### Search for a target band gap among crystals that contain gallium

The search seeks, among 12 crystals that contain gallium, one with a band gap of 0.69 eV to within 0.05 eV, calculating each candidate in turn with PBE in VASP 6.6.1.

The candidates, with their known mean atomic mass:

| candidate | structure | mean atomic mass (u) |
|---|---|---|
| AlGa4As5 | R3m | 68 |
| Al3Ga5As8 | Cm | 64 |
| Ga8AsP7 | Cm | 53 |
| Y2Sc3GaN6 | Cm | 39 |
| Ga5AsP2N2 | R3m | 51 |
| Al2GaInSb4 | P-42m | 91 |
| LaGaHg | P-6m2 | 136 |
| AlGa4P5 | Imm2 | 46 |
| Ga2InN3 | R3 | 49 |
| Ga3In3Sb4P2 | Cm | 92 |
| Ga2Ag | P4/mmm | 82 |
| GaIn3As4 | R3m | 89 |

The choice is guided by earlier results for crystals that contain gallium, in which the band gap is mostly smaller where the mean atomic mass is higher. Ga2Ag is taken first and gives 0.00 eV. Since the value is too low, Ga2InN3 follows, with its lower mean atomic mass of 49 u. The result is 0.69 eV. The search ends here, as this crystal fulfils the requirement.